At which pressure does the density of states near the Fermi level of Rh (fcc) reach 1.238 states/eV per atom, within 0.006 states/eV per atom? We answer this with PBEsol calculations in Quantum ESPRESSO. Only a fixed set of settings can be used. These are 0, 5, 10, 15 and 20 GPa.

We begin with 0 GPa and obtain 1.273 states/eV per atom. The first run used the setting at one end of the range, and its result was too high. Only settings on one side remain. The next run uses 10 GPa and gives 1.204 states/eV per atom.

Fit a straight line to the last two points. It predicts the target at about 5.1 GPa. So we try 5 GPa, which gives 1.237 states/eV per atom. The value matches 1.238 states/eV per atom within the tolerance, and no further run is needed.

The next table gives every run from this text, from first to last.

```
pressure (GPa)  DOS within 0.2 eV of the Fermi level (states/eV per atom)
0                                                                   1.273
10                                                                  1.204
5                                                                   1.237
```